Worked example: the pressure at which CaZn2Sb2 (P-3m1) reaches a given volume per atom

We wish to know the pressure at which the volume per atom of CaZn2Sb2 (P-3m1) comes to 23.127 Å³, give or take 0.200 Å³. Calculations with PBEsol, carried out in VASP, will settle the question. The calculations can be carried out only at the following settings: 0, 1.5, 3 and 6 GPa.

The first run, at 0 GPa, gives 24.820 Å³. As the current value is too high and pressure lowers the volume per atom, the search moves to 1.5 GPa. This gives 24.120 Å³. Drawing a straight line through the two most recent results, we expect the target near 3.6 GPa. We therefore run at 3 GPa, the closest setting to hand, and obtain 23.513 Å³. The direction was correct but the distance too small, so 6 GPa comes next, giving 22.495 Å³. The target of 23.127 Å³ lies between the results for 3 GPa and 6 GPa, which are neighbouring settings, but neither result is within the tolerance. The closer of the two is 3 GPa, with 23.513 Å³. A straight line between the two results reaches the target at about 4.1 GPa.